**Finding the share of Zn replaced by Cd that gives ZnTe (wurtzite) the band gap we want**

So, for ZnTe (wurtzite): which share of Zn replaced by Cd brings its band gap to 1.64 eV, to within 0.03 eV? We'll work it out with r2SCAN, using the unnamed code. The runs are limited to 0, 16.7, 66.7, 83.3 and 100 %, with nothing in between.

At 83.3 %, the result is 1.26 eV. That's too low, and from one run we can't tell which way to go, so we try 100 %. It gives 1.21 eV. That moved us away from the target. Next is 16.7 %, on the other side, giving 1.65 eV. This result meets the target within the tolerance, and with three runs made, we're finished.